**The minimum optical phonon frequency as a search criterion across crystals of space group I-4**

We search 9 crystals of space group I-4 for a minimum optical phonon frequency of 74.09 cm⁻¹. The tolerance is 8.00 cm⁻¹. Candidates are calculated one after the other with PET-OMat-S in UPET 0.3.1.

The table lists the mean nearest-neighbour distance of each candidate, taken from earlier calculations.

| candidate | mean nearest-neighbour distance (Å) |
|---|---|
| Sc2AlGaN4 | 1.98 |
| SiGe5N8 | 1.82 |
| Cd4HgTe5 | 2.87 |
| ScTlAg2S4 | 2.51 |
| ZnSi2GeP4 | 2.31 |
| Li2BeSnS4 | 2.25 |
| Ga5As4P | 2.44 |
| LiSiBO4 | 1.59 |
| AlCuSiSe4 | 2.36 |

For crystals of space group I-4, mean nearest-neighbour distance and minimum optical phonon frequency mostly move in opposite directions in earlier results. A larger mean nearest-neighbour distance therefore suggests a lower minimum optical phonon frequency. A first calculation, for Sc2AlGaN4, gives 220.49 cm⁻¹. Since the value is too high, we try ScTlAg2S4. Its mean nearest-neighbour distance of 2.51 Å is larger. The result is 26.97 cm⁻¹. A straight line through the last two results puts the target at a mean nearest-neighbour distance of about 2.38 Å. Of the remaining candidates, AlCuSiSe4 comes nearest, at 2.36 Å. It gives 71.93 cm⁻¹. The tolerance is met. The search is complete after three runs.